## Which of the crystals that contain tellurium has the wanted Young's modulus

This search goes through 13 crystals that contain tellurium to find one whose Young's modulus is 63 GPa, within 1 GPa. Candidates are run one at a time with SevenNet-l3i5 in SevenNet 0.13.0.

We start from the formation energy of the candidates, taken from earlier calculations and collected in the table below.

| candidate | formation energy (eV/atom) |
|---|---|
| Mg2TeSe (P4/mmm) | -0.9610 |
| Cd4Hg2TeSe5 (P3m1) | -0.4623 |
| GeSnTeSe (R3m) | -0.2677 |
| Sc2Ge3Te3Se3 (C2/m) | -0.6855 |
| Zn4TeSeS2 (P3m1) | -0.6465 |
| Cd4TeSeS2 (Cm) | -0.5716 |
| Pb4TeSe3 (Cmmm) | -0.5245 |
| Sn2TeS (P4/mmm) | -0.2754 |
| SrZnTeO (Cmcm) | -1.4804 |
| Zn2SnTeSe2 (P-3m1) | -0.3223 |
| Te3Se5 (Pm-3m) | 0.1085 |
| Cu2HgSnTe4 (Ama2) | -0.1561 |
| Pd3Bi2Te2 (R-3m) | -0.3047 |

To choose the next candidate, the workflow relies on earlier results for crystals that contain tellurium: in these, a higher formation energy mostly comes with a lower Young's modulus. Our first calculation, for Zn4TeSeS2, gives a Young's modulus of 50 GPa. Too low, so we choose a lower formation energy. The next candidate is Mg2TeSe (-0.9610 eV/atom), which gives 76 GPa. A straight line through the last two results puts the target at a formation energy of about -0.8037 eV/atom. Of the candidates left, Sc2Ge3Te3Se3 comes nearest (-0.6855 eV/atom), and it gives 63 GPa. That settles it after three runs: this crystal is the one we were looking for.